Using MACE-MPA-0 in MACE, I calculate the formation energy of 8 crystals of space group Aem2 that contain selenium one at a time until one gives -0.49 eV/atom within 0.01 eV/atom.

I list below the volume per atom of each candidate, as known from earlier calculations.

| candidate | volume per atom (Å³) |
|---|---|
| AlInAg2Se4 | 27.38 |
| Mg2ZnHgTe3Se | 32.22 |
| ZnIn2Se4 | 28.53 |
| CsErSe3S | 28.83 |
| MgSnSeC | 20.73 |
| In2CdTe2Se2 | 34.02 |
| In2CdSe4 | 30.58 |
| MgAg2GeSe4 | 27.19 |

For crystals of space group Aem2 that contain selenium, a larger volume per atom has mostly gone with a lower formation energy in earlier results, and this guided my choice. I start with MgAg2GeSe4, whose formation energy comes out at -0.39 eV/atom. The result is too high. I move to a larger volume per atom and try ZnIn2Se4 (28.53 Å³), which gives -0.60 eV/atom. Drawing a straight line through the last two results, I expect the target at a volume per atom of about 27.83 Å³. AlInAg2Se4, with 27.38 Å³, is nearest and gives -0.50 eV/atom. So this crystal is the one I was looking for, found after three runs.